For Ge (P4_32_12), the thickness of a hydrogen-capped film with (001) faces that gives a minimum direct gap of 2.139 eV within 0.040 eV is determined with HSE06@PBE, using GPAW. Structural relaxation had been carried out separately, with PBEsol, prior to these calculations. Calculations can be carried out at 5.3, 7, 8.8 and 10.5 Å and at no other settings.

A first run is made at 10.5 Å and gives 1.846 eV. The first run was made at one end of the available settings, and its value was too low. Only settings on one side remain, so 7 Å was run next. It gave 2.220 eV. A run at 8.8 Å follows, as the target lies between the results at 7 Å and 10.5 Å. The value obtained is 2.130 eV. The tolerance is met, and the search is concluded after three runs.

The table below lists every run described above, in the order performed.

| thickness (Å) | minimum direct gap (eV) |
|---|---|
| 10.5 | 1.846 |
| 7 | 2.220 |
| 8.8 | 2.130 |